The question addressed is which strain along [0001] under uniaxial stress gives TaVSiC (R3m) a mean nearest-neighbour distance of 2.2281 Å to within 0.0007 Å. The answer comes from a series of PBE calculations in ABINIT 10.8.3. The available settings are -2, -1, 0, +1 and +2 %, and runs at any other setting are not possible.

The search begins at +2 %, where the calculation gives 2.2359 Å. The value obtained so far is too high. Because stretching a crystal usually moves its atoms apart, the search moves to 0 %, which gives 2.2283 Å. The run at 0 % gives 2.2283 Å, which meets the target of 2.2281 Å. In total, two runs were needed.